### Searching crystals of space group P2/m that contain tungsten for a target bulk modulus

Which of 12 crystals of space group P2/m that contain tungsten has a bulk modulus of 292.92 GPa, within 3.00 GPa? Bulk modulus is calculated one candidate at a time with EAM in LAMMPS. From earlier calculations, the candidates have the following volumes per atom.

```
candidate   volume per atom (Å³)
TiTa2W3                     16.8
WMo7                        15.7
Ta5W3                       17.1
AlW7                        16.2
W3Mo5                       15.8
TaW3                        16.3
AlAgPt2W12                  16.7
WMo3                        15.8
TaW2Mo                      16.3
ReW3                        15.1
TaW7                        16.1
ZrW2Mo                      17.0
```

The choice is guided by earlier results for crystals of space group P2/m that contain tungsten: where the volume per atom is larger, the bulk modulus is mostly lower.

Beginning with W3Mo5, the result is 300.48 GPa.

The result is too high, so TaW7 follows, its volume per atom larger at 16.1 Å³. Result 294.35 GPa.

This is the crystal sought, found after two runs.